### Tuning the lattice parameter a of Ga2SeS2 (P-3m1) by pressure

Calculations with PBE+D3(BJ) in GPAW were used to determine at which pressure the lattice parameter a of Ga2SeS2 (P-3m1) came to 3.656 Å, within 0.002 Å. Runs were possible at 0, 0.5, 1, 1.5 and 2 GPa and at no intermediate or further settings.

The search began at 0 GPa, which gave 3.689 Å. At this stage the result was too high. It is known that pressure usually shortens the lattice parameters, so the search moved to 0.5 GPa. There the value was 3.679 Å.

A straight line through the last two runs reached the target at about 1.65 GPa. The nearest available setting was 1.5 GPa, which gave 3.660 Å. The change had been in the right direction but too small, so 2 GPa was tried next and gave 3.651 Å. Although the target of 3.656 Å fell between the results for the neighbouring settings 1.5 GPa and 2 GPa, both missed it by more than the tolerance. The best of them was 1.5 GPa, which gave 3.660 Å. A linear estimate put the target at about 1.72 GPa.